The question is which of 10 crystals of space group P-4m2 has a maximum zone-centre phonon frequency without LO shift of 258 cm⁻¹, within 10 cm⁻¹. We calculate the maximum zone-centre phonon frequency without LO shift one candidate at a time, with WC in SIESTA. From earlier calculations we already know the volume per atom of every candidate. They are collected here.

```
candidate   volume per atom (Å³)
CuInS2                      21.1
Ni2AsBr                     17.8
Li2TaSe2                    20.2
BiVO4                       11.7
HgCdSe2                     29.3
ZnCdO2                      14.0
In4Sb3P                     32.5
CdHg3Te4                    34.8
Ga3CuP2Te2                  23.8
Ga3CuP2Se2                  21.3
```

For crystals of space group P-4m2, earlier results suggest that where the volume per atom is larger, the maximum zone-centre phonon frequency without LO shift is mostly lower. That points us toward the next candidate.

We start with ZnCdO2, which gives 510 cm⁻¹. Since the value is too high, we pick a candidate with a larger volume per atom. That is HgCdSe2, at 29.3 Å³, which yields 188 cm⁻¹. A straight line through the last two results puts the target at a volume per atom of about 26.0 Å³. Of the remaining candidates, Ga3CuP2Te2 comes nearest (23.8 Å³), and it gives 343 cm⁻¹. After three runs, the search ends without a match. Going by the results so far and the rule we used to guide the search, the crystal we want should have a volume per atom between 23.8 Å³ and 29.3 Å³. None of the untried candidates lies in that interval. The closest result was that of HgCdSe2, at 188 cm⁻¹.